# Ag6TeSe5 (P3m1): adjusting strain along [0001] under uniaxial stress to reach a chosen transverse strain

We want to find the strain along [0001] under uniaxial stress at which the transverse strain of Ag6TeSe5 (P3m1) reaches -0.20 %, within 0.05 %. To answer this, we run calculations with PBEsol in VASP. Our runs are limited to the settings -1.5, -0.75, +0.75 and +1.5 %.

We begin with a run at -1.5 %, which gives 0.48 %.

The current value is too high, and a crystal that is stretched in one direction usually shrinks across it. The next setting is therefore -0.75 %. It returns 0.23 %.

We fit a straight line to the last two runs and find the target at roughly +0.54 %. Running at +0.75 %, the nearest available setting, gives -0.23 %.

This meets the target of -0.20 % within the tolerance, and the search finishes after three runs.